This search asks at which pressure the Fermi velocity of TaS2 (R3m) reaches 2.66 ×10⁵ m/s, within 0.01 ×10⁵ m/s. rev-vdW-DF2 calculations in VASP 6.6.1 answer it. The data set contains runs at 0, 0.5, 1 and 2 GPa only.

The search begins at 0 GPa, which gives 2.61 ×10⁵ m/s.

The search opens at the extreme setting, and the result falls short of the target. Settings on one side are all that is left, and the next run, at 0.5 GPa, yields 2.63 ×10⁵ m/s.

The last two runs, joined by a straight line, point to about 1.25 GPa. The closest available setting, 1 GPa, gives 2.66 ×10⁵ m/s.

That matches the target of 2.66 ×10⁵ m/s within the tolerance, and the search ends after three runs.